The question here is at which biaxial strain in the (100) plane the volume per atom of SiGeN2O (Cc) comes within 0.02 Å³ of 13.49 Å³. I answered it with PBE calculations in VASP. My runs can be set up at 0, +0.5, +1 and +1.5 % and nowhere else.

The first run, at 0 %, gives 13.18 Å³. The current value is too low. From physics, stretching a crystal usually gives it more volume. The next setting is therefore +0.5 %, and there the value is 13.28 Å³. A straight line through the last two runs reaches the target at about +1.55 %. The nearest setting available is +1.5 %, which gives 13.49 Å³. The result meets the target of 13.49 Å³ within the tolerance, so the search ends after three runs.